This section reports on a search for the share of In replaced by Ga at which InN (wurtzite) attains a Poisson's ratio of 0.316, with a tolerance of 0.002. All runs use r2SCAN in VASP. Runs are possible at 0, 25, 50, 75 and 100 % and at no other settings.

The initial run was made at 100 % and produced 0.258. The starting setting was the most extreme one available. Its value fell short of the target. Settings on the far side do not exist, so the search moved the other way. With 50 %, the value is 0.293.

A straight line through the last two runs reaches the target at about 17 %. The nearest available setting is 25 %, which gave 0.309. The last step went in the right direction but not far enough, so the next run was made further on, at 0 %. It gave 0.321. The search ends without a setting that satisfies the tolerance. The target of 0.316 falls between the results for the adjacent settings 0 % and 25 %, and both remain outside the tolerance. Of these, 0 % comes closest, giving 0.321. A straight line between the two results would reach the target at about 10 %.